The question is at which pressure the lattice parameter a of ThAu2 (P6/mmm) reaches 4.703 Å, within 0.002 Å. This is answered by calculations with AM05 in VASP. Runs can only be performed at the following settings: 0, 1.5, 3, 4.5 and 6 GPa.

The initial run was done at 1.5 GPa and yields 4.730 Å. The value so far is too high. Since pressure usually shortens the lattice parameters, the next run uses 4.5 GPa, which gives 4.711 Å.

A straight line through the last two runs reaches the target at about 5.8 GPa. The nearest available setting is 6 GPa, which gives 4.703 Å. The result is close enough to the target of 4.703 Å, and three runs were needed in total.